The task is to find the pressure at which the density of ZnS (P6_3mc) reaches 4.17 g/cm³, within 0.01 g/cm³. Each run is a Stillinger-Weber calculation in LAMMPS. Runs are available only at the following settings: 0, 1.5, 3 and 4.5 GPa.

A first calculation at 0 GPa gives 4.10 g/cm³.

The current value is too low. Since pressure raises the density, the next run uses 3 GPa, which gives 4.22 g/cm³.

A straight line through the last two runs reaches the target at about 1.8 GPa. The nearest available setting is 1.5 GPa, which gives 4.17 g/cm³.

That lies within the tolerance, which ends the search.